Among 9 crystals that contain aluminium, we look for one with an effective hole mass of 0.67 mₑ, within 0.07 mₑ. The effective hole mass is calculated with PBEsol using VASP, for one candidate after another. The table below lists the band gap of each candidate, taken from earlier calculations.

| candidate | structure | band gap (eV) |
|---|---|---|
| Al3InSb2As2 | P-4m2 | 0.82 |
| Al2GaInSeS5 | Pm | 0.83 |
| Lu2YAlO6 | R-3 | 3.94 |
| Al4GaB3P8 | Cm | 0.57 |
| Sc6Al3Ga2InN12 | P-1 | 1.18 |
| BaAlAsO3F2 | P-62c | 2.31 |
| Al4SbP3 | P-43m | 0.43 |
| AlBAs2 | R3m | 0.34 |
| AlGaIn4N6 | P3 | 0.42 |

Since earlier results for crystals that contain aluminium show that a larger band gap mostly goes with a larger effective hole mass, we can use the band gap to guide the choice.

1. Our first choice is Al4GaB3P8, and its effective hole mass turns out to be 0.34 mₑ.
2. Below the target: a larger band gap is needed, and Al3InSb2As2, at 0.82 eV, gives 0.14 mₑ.
3. Contrary to the rule of thumb, Al3InSb2As2 takes us further from the target. This shows that the band gap is not the only thing that matters, and we go on. As the value falls short of the target, a crystal with a larger band gap is chosen next. This is Al2GaInSeS5, at 0.83 eV, and the result is 0.72 mₑ.

Since the result lies within the tolerance of the target, this is the crystal we were searching for.